Which of 17 crystals of space group Cmmm has a transverse speed of sound of 3.762 km/s, within 0.060 km/s? The transverse speed of sound is calculated with MACE-MPA-0 in MACE 0.3.16, one candidate at a time.

From earlier calculations, the candidates have the following volumes per atom:

```
candidate   volume per atom (Å³)
AlWS4                     19.206
MnNi5Pt2                  12.555
TiMo                      15.984
TiIrO4                    11.090
ScTaO4                    12.168
LaCo3Ni2                  14.523
HfNbO4                    12.567
Fe2Ni9Pt                  11.530
Sr3HfTa2O9                13.659
ZnGe3O4                   12.860
LiZr2InNi                 18.658
CaZn4Cu                   17.268
TiNbIr2O8                 11.433
HfSiO4                    10.190
HfTiNbN3                  10.833
Ba3HfSn2O9                14.713
Mg5HgO6                   10.708
```

The choice of candidate rests on a trend from earlier results for crystals of space group Cmmm. Those with a larger volume per atom mostly show a lower transverse speed of sound. The calculation for Ba3HfSn2O9, the first candidate, gives 3.440 km/s. The result is too low. With a smaller volume per atom of 12.860 Å³, ZnGe3O4 is next and gives 2.202 km/s. For ZnGe3O4, the result lies further from the target than before. This shows that the volume per atom does not determine everything. Since the value is too low, HfSiO4 is tried next because of its smaller volume per atom of 10.190 Å³. Its result is 4.202 km/s. From a straight line through the two latest results, the target lies at a volume per atom of roughly 10.777 Å³. We take HfTiNbN3, with 10.833 Å³, and obtain 3.520 km/s. Joining the last two results by a straight line gives a volume per atom of about 10.605 Å³. Among those left, Mg5HgO6, at 10.708 Å³, is nearest. Its result is 3.748 km/s. This is the crystal sought. It was found after five runs.